Here the biaxial strain in the (0001) plane is varied until the calculated band gap of NaS (P6_3/mmc) lies within 0.006 eV of 1.228 eV. All runs use PBEsol in VASP 6.6.1. No runs can be made between the listed settings, which are 0, +1, +2 and +3 %.

The initial run is made at +3 % and returns 1.348 eV. With the starting setting at the edge of what is available and its result above the target, the search can only proceed in one direction. It moves to +1 %, where the calculation returns 1.272 eV.

The linear estimate from the last two runs is about -0.2 %. Taking the nearest available setting, 0 %, the calculation gives 1.227 eV. The run at 0 % gives 1.227 eV, which meets the target of 1.228 eV. In total, three runs were needed.